The task is to find which of 15 crystals that contain sulfur has a minimum direct gap of 6.06 eV, to within 0.10 eV. The minimum direct gap is calculated for one candidate at a time with RPBE in GPAW. Relaxed structures from PBEsol served as the starting point for these calculations.

The mean atomic mass of each candidate is already known and is listed below.

```
candidate	mean atomic mass (u)
Na2S (Pnma)	26
GaInTeS (Pmn2_1)	86
MgS (zinc blende)	28
YPS4 (I-4)	41
Lu2CdS4 (spinel)	84
MgS (rock salt)	28
ZnCd3Se2S2 (P3m1)	78
AlGaIn2S6 (Cm)	52
RuSbS (P2_1/c)	85
Mg2Pb4TeSe4S (Amm2)	113
BeS (zinc blende)	21
Rb8GeSnS8 (F-43m)	63
Cs2Pt3Se2S2 (Fmm2)	119
ScAgS2 (R3m)	54
ZnCdSeS (Pmc2_1)	72
```

In crystals that contain sulfur, earlier calculations show the minimum direct gap tending to be smaller when the mean atomic mass is higher. Candidates are chosen with this in mind.

1. ScAgS2 was calculated first and gives 1.99 eV.
2. This is below the target, so a crystal with a lower mean atomic mass was chosen next: Na2S, whose mean atomic mass is 26 u. It gives 2.48 eV.
3. The value falls short of the target. We therefore moved to BeS, whose mean atomic mass is lower at 21 u, and obtained 6.01 eV.

That matches the target of 6.06 eV, so this is the crystal being looked for.